## Screening crystals of space group P-6m2 for a desired mean nearest-neighbour distance

Which of 10 crystals of space group P-6m2 has a mean nearest-neighbour distance of 2.63 Å, within a tolerance of 0.03 Å? To answer this, the mean nearest-neighbour distance of individual candidates is calculated in turn with PBE in VASP. For all candidates, the mean atomic mass is known in advance and is given below.

| candidate | mean atomic mass (u) |
|---|---|
| Nb6AlSiC4 | 55 |
| Ti2TaN3 | 53 |
| NiMo5 | 90 |
| ZnSiN2 | 30 |
| Ru4WMo3 | 109 |
| Al5Co3Ru2 | 51 |
| TiNb2CN2 | 46 |
| KYMn2O6 | 33 |
| Mo2AsP | 74 |
| LaGaCd | 107 |

Among crystals of space group P-6m2, a higher mean atomic mass has generally been found to accompany a larger mean nearest-neighbour distance in earlier results. The selection of candidates is guided accordingly.

Starting with Ti2TaN3, the calculated mean nearest-neighbour distance is 2.18 Å.

To raise the result, a candidate with a higher mean atomic mass is selected, namely NiMo5 (90 u). It yields 2.69 Å.

To lower the result, a candidate with a lower mean atomic mass is selected, namely Mo2AsP (74 u). It yields 2.49 Å.

After three runs, the search ends without a match. The results so far, read together with the rule that guided the search, place the wanted crystal at a mean atomic mass between 74 u and 90 u. However, none of the remaining candidates falls within this interval. The closest result was that of NiMo5, at 2.69 Å, against a target of 2.63 Å.